This search looked for a crystal among 10 crystals of space group P4mm whose Debye temperature was 547.6 K to within 9.0 K. Each candidate was calculated separately with PET-OMat-S in UPET 0.3.1. For each candidate, the mean atomic mass was known beforehand:

```
candidate    mean atomic mass (u)
CoCu2Pt                        95
MnCrInCu                       71
Al3CoPtIr                      88
Hf2TiVN4                       64
Mn2FeNi                        56
Ti5Al10Mo                      38
ZrTiPb2O6                      65
FeCoNi2Si8                     38
MnFeNi9Pd                      62
MnFe4Co2Ni3                    57
```

Candidates were picked using a trend seen in earlier results for crystals of space group P4mm, where those with a higher mean atomic mass mostly showed a lower Debye temperature.

The search began with Al3CoPtIr, whose Debye temperature came out as 325.3 K. Being too low, the value called for a crystal with a lower mean atomic mass. Ti5Al10Mo, at 38 u, was chosen and gave 548.1 K. With a result within the tolerance around the target of 547.6 K, this crystal was taken as the match after two runs.